Target: a mean nearest-neighbour distance of 2.99 Å for SrMg2Sb2 (P-3m1), within 0.01 Å, reached by adjusting the biaxial strain in the (0001) plane. Method: PBEsol, in GPAW. The possible settings for a run are limited to -2, -1, 0, +1 and +2 %, so the answer has to be found among these values.

A first calculation at -1 % returns 2.94 Å. The value so far is too low. Since stretching a crystal usually moves its atoms apart, the next run moves to 0 %, which gives 2.96 Å.

The value moved toward the target but did not reach it. Going further, to +1 %, gives 2.97 Å. A straight line through the last two runs reaches the target at about +3.0 %. The nearest available setting is +2 %, which gives 2.99 Å. This value satisfies the tolerance, so the protocol stops at this point.